The aim here is to find the share of Al replaced by Ga at which AlAgO2 (R-3m) has a volume per atom of 12.5 Å³, within 0.1 Å³, using MACE-MPA-0 calculations in MACE. The permitted settings are fixed at 0, 33.3, 66.7 and 100 %, and no other values can be requested.

A first calculation at 0 % returns 11.5 Å³. With the first run at the limit of the range giving too low a value, the remaining settings all lie on one side of it. Of these, 66.7 % is taken next. The result is 12.2 Å³. The last two runs, joined by a straight line, point to about 95 %. Running at the nearest available setting, 100 %, gives 12.6 Å³. With this value inside the tolerance, the workflow finishes.